We look for the biaxial strain in the (10-10) plane at which the mean nearest-neighbour distance of InPdSn2 (P-3m1) reaches 2.8133 Å within 0.0030 Å, and answer this with PET-OMat-S calculations in UPET. Calculations are possible at -2.4, -1.2, 0, +1.2 and +2.4 % and at no intermediate or further settings.

A first calculation at −2.4 % gives 2.7588 Å. So far the result is too low, and stretching a crystal usually moves its atoms apart. The search therefore continues with −1.2 % and obtains 2.7743 Å. We move further in the same direction, to +1.2 %, since the last step falls short. This yields 2.8014 Å. A straight line through the two latest results crosses the target near +2.3 %. We therefore calculate at +2.4 %, the nearest setting, and get 2.8126 Å. This is close enough to the target of 2.8133 Å, which ends the search after four runs.